**La2CuO4 (I4/mmm): finding the strain along [100] under uniaxial stress that gives the wanted volume per atom**

Here the goal is a volume per atom of 14.23 Å³ for La2CuO4 (I4/mmm), within 0.01 Å³, and the setting to vary is strain along [100] under uniaxial stress. All runs use PET-OMAD-S in UPET. Settings other than 0, +0.5, +1 and +1.5 % could not be run, so only those values are covered.

Starting at 0 %, the result is 14.19 Å³.

So far the result is too low, and stretching a crystal usually gives it more volume. That points to +0.5 %, and running it gave 14.23 Å³. That matches 14.23 Å³ within tolerance, so the search is done.